Which of 15 films with (001) faces has an electron affinity of 4.637 eV, within 0.200 eV? The electron affinity is calculated with PBE in VASP, one candidate at a time.

Previous calculations supply the band gap for all candidates. They are collected in the following table.

```
candidate        crystal structure                     film  band gap (eV)
AlGaS3(001)                   C2/m                    6.9 Å           1.89
CdSnO3(001)                   Pnma                   11.1 Å           0.61
Rb2KI3(001)                      –  11 Å, Rb at the surface           3.91
CaMoO4(001)                 I4_1/a                   11.6 Å           3.30
GeO2(001)                 P4_2/mnm                    8.7 Å           0.46
Hf3Se2O4(001)                    –   8 Å, Se at the surface           1.01
KSbS2(001)                    C2/c                   11.9 Å           1.47
ZnSnO3(001)                   C2/m                    7.6 Å           1.68
TiNbO4(001)                 P2_1/c                    5.1 Å           0.15
Ag2CO3(001)                 P2_1/m                   15.0 Å           0.79
GeSnO4(001)                 I4_1/a                   10.9 Å           1.06
LuNbO4(001)                   P2_1                    5.3 Å           2.36
LiCl(001)                rock salt                   10.3 Å           5.86
Zr3Ti3S4O8(001)                  –    8 Å, S at the surface           1.46
K2SnTe3(001)                  Cmce                   13.3 Å           1.21
```

Earlier results hold a useful trend for films with (001) faces. Their electron affinities mostly fall as their band gaps rise, so a larger band gap points to a smaller electron affinity, and this guides the choice.

The first candidate is Ag2CO3(001), with an electron affinity of 5.301 eV.

The result is too high. With a larger band gap of 1.47 eV, KSbS2(001) is next and gives 3.313 eV.

The linear estimate from the last two results places the target near a band gap of 1.02 eV. The closest candidate left is Hf3Se2O4(001) (1.01 eV), which yields 4.718 eV.

The match is within the tolerance, so the search over crystals is complete.